Which of 13 crystals of space group P-3m1 that contain tungsten has a density of 4.35 g/cm³, within 0.30 g/cm³? We calculate the density candidate by candidate with PBE in the unnamed code. We start from the mean atomic mass, which is known for all candidates:

| candidate | mean atomic mass (u) |
|---|---|
| SrWN2 | 74.87 |
| W | 183.84 |
| Ta2W | 181.91 |
| NiPdIrWMo | 127.42 |
| TiW2C3 | 75.26 |
| W2Mo | 154.54 |
| WMo5 | 110.60 |
| Sc7W | 62.32 |
| W3N2 | 115.91 |
| TiW2N3 | 76.26 |
| Hf2W2TeS | 147.39 |
| TiW2 | 138.52 |
| W3S2 | 123.13 |

Among crystals of space group P-3m1 that contain tungsten, a higher mean atomic mass mostly goes with a higher density, according to earlier results. We use this to pick the next candidate.

The search opens with WMo5. Its density is 11.28 g/cm³. Since the result is too high, we go to a lower mean atomic mass: Sc7W, at 62.32 u, gives 4.42 g/cm³. That is within the tolerance, so the search has found its crystal.